### Strain along [001] under uniaxial stress and the density of TaPt2Si (Pmc2_1)

For TaPt2Si (Pmc2_1), the question is which strain along [001] under uniaxial stress gives a density of 15.46 g/cm³ within 0.01 g/cm³. Each run is a PBE calculation in the unnamed plane-wave code. Calculations are available only at -0.75, 0, +0.75 and +1.5 %.

A first calculation at -0.75 % yields 15.66 g/cm³.

So far the value is too high. It is known that stretching a crystal usually lowers its density. Accordingly +0.75 % is tried next and yields 15.53 g/cm³.

The last two results, joined by a straight line, point to about +1.56 %. At +1.5 %, the nearest setting, the result is 15.46 g/cm³.

This satisfies the tolerance. No more settings are tried.

All runs described above are listed below in the order in which they were made.

```
strain (%)	density (g/cm³)
-0.75	15.66
0.75	15.53
1.5	15.46
```